Search for the strain along [1-100] under uniaxial stress at which InAgO2 (R-3m) reaches a target transverse strain

For InAgO2 (R-3m), the strain along [1-100] under uniaxial stress is varied until the transverse strain is -0.570 % within 0.060 %. All runs use rMS-RPBEl in VASP. The available settings are limited to -2.4, -1.2, +1.2 and +2.4 %.

First run at -1.2 %: 0.363 %.

The current value is too high. It is known that a crystal that is stretched in one direction usually shrinks across it. The next setting is therefore +2.4 %, giving -0.587 %.

This meets the target within the tolerance. The search ends after two runs.

By interpolation, exactly -0.570 % corresponds to about +2.34 %.